# Selection by electron affinity within a set of films that contain arsenic

Using SCAN in GPAW, we calculated the electron affinity for one candidate at a time in order to find which of 8 films that contain arsenic reaches 4.47 eV within 0.03 eV. The structures were not relaxed in this step but had already been optimised with r2SCAN. Prior calculations have established the band gap of all the candidates, and we summarise them as follows.

```
candidate,crystal structure,film,band gap (eV)
Ga3As2P(010),Imm2,5.9 Å,0.59
AlGaInAs3(010),Imm2,10.3 Å,1.00
Al2GaAsP2(11-20),P3m1,3.9 Å,2.38
Al2GaAs3(11-20),P3m1,10.1 Å,1.08
Al2SbAs(110),–,"9 Å, As at the surface",1.12
GaAs(10-10),wurtzite,13.7 Å,1.10
Al3AsPN(11-20),P3m1,7.3 Å,1.69
AlGaBAs3(11-20),P3m1,9.6 Å,0.85
```

For films that contain arsenic, previous calculations indicate that those with a larger band gap mostly have a smaller electron affinity, and the next candidate was chosen on this basis.

GaAs(10-10) was calculated first, with an electron affinity of 3.96 eV.

With the result below the target, the search moved to Ga3As2P(010), whose band gap is smaller at 0.59 eV, and obtained 4.83 eV.

Joining the last two results by a straight line gives a band gap of approximately 0.80 eV for the target. The candidate nearest to this, AlGaBAs3(11-20) (0.85 eV), returned 4.36 eV.

The search was therefore concluded without a match. The results, taken together with the guiding rule, place the band gap of the sought crystal between 0.59 eV and 0.85 eV, whereas no remaining candidate lies in that interval. Of the crystals examined, AlGaBAs3(11-20) came nearest, with 4.36 eV.